Finding a crystal with a wanted electron affinity among films that contain zinc

The question here is which of 14 films that contain zinc has an electron affinity of 3.62 eV, within 0.07 eV. The electron affinity is calculated one candidate at a time with PBE in Quantum ESPRESSO.

The table below lists the band gap of each candidate, taken from earlier calculations.

\begin{tabular}{lrrr}
\hline
candidate & crystal structure & film & band gap (eV) \\
\hline
SrZnPF(100) & – & 8 Å, Zn at the surface & 1.300 \\
MgZnSn2O6(0001) & – & 10 Å, Zn at the surface & 2.487 \\
ZnTe(110) & zinc blende & 15.3 Å & 1.509 \\
Zn2CdSe2S(010) & Cm & 6.1 Å & 1.805 \\
ZnSnN2(11-20) & R3m & 5.1 Å & 0.262 \\
ZnBeO2(11-20) & P3m1 & 8.9 Å & 2.410 \\
ZnCd2SeS2(11-20) & P3m1 & 8.3 Å & 1.675 \\
ZnBeSe2(110) & I-42d & 9.7 Å & 2.488 \\
MgZnSe2(11-20) & R3m & 8.3 Å & 2.227 \\
ZnHg2Te3(010) & Imm2 & 6.9 Å & 0.933 \\
MgZnSeS(11-20) & P3m1 & 4.0 Å & 3.095 \\
ZnAs(001) & Pbca & 3.8 Å & 1.043 \\
Zn2BeHg2Te5(11-20) & R3m & 8.8 Å & 1.132 \\
ZnSnO3(100) & C2/m & 12.6 Å & 0.602 \\
\hline
\end{tabular}

Earlier results for films that contain zinc show that those with a larger band gap mostly have a lower value of the electron affinity. This was used to guide the choice of candidates.

Starting with Zn2BeHg2Te5(11-20), the electron affinity comes out as 4.02 eV. Since the result is above the target, a crystal with a larger band gap is chosen next. This is ZnTe(110), whose band gap is 1.509 eV, and it gives 3.64 eV. This matches the target of 3.62 eV within the tolerance, so the search among the crystals ends here.